Tuning the volume per atom of Mg2ScGa3O8 (Cm) by biaxial strain in the (001) plane

The volume per atom of Mg2ScGa3O8 (Cm) should come to 11.08 Å³, within 0.02 Å³. The biaxial strain in the (001) plane that achieves this is sought with MACE-MPA-0+D3(BJ) in MACE 0.3.16. The available settings are -1.5, -0.75, 0, +0.75 and +1.5 %, and nothing in between can be run.

At +0.75 %, the first result is 11.14 Å³.
The value so far is too high. Since stretching a crystal usually gives it more volume, the next setting is 0 %. It gives 11.07 Å³.
Close enough to 11.08 Å³. The search stops after two runs.